Tuning the mean nearest-neighbour distance of Al6Co2Ni3Cu (Pmm2) by share of Ni replaced by Pt

This section determines the share of Ni replaced by Pt at which the mean nearest-neighbour distance of Al6Co2Ni3Cu (Pmm2) reaches 2.481 Å, within 0.003 Å, using PET-OMat-S calculations in UPET 0.3.1. Runs can be carried out at 0, 33.3, 66.7 and 100 %, and at no other setting.

The opening run is made at 33.3 % and gives 2.507 Å. The result lies above the target. Since one run alone does not indicate the direction, a second run follows at 100 %, giving 2.543 Å. The direction was wrong. A run on the other side, at 0 %, yields 2.479 Å. This value lies within the tolerance of the target, so the search stops here. An interpolation between the runs gives about 2.4 % for a value of precisely 2.481 Å.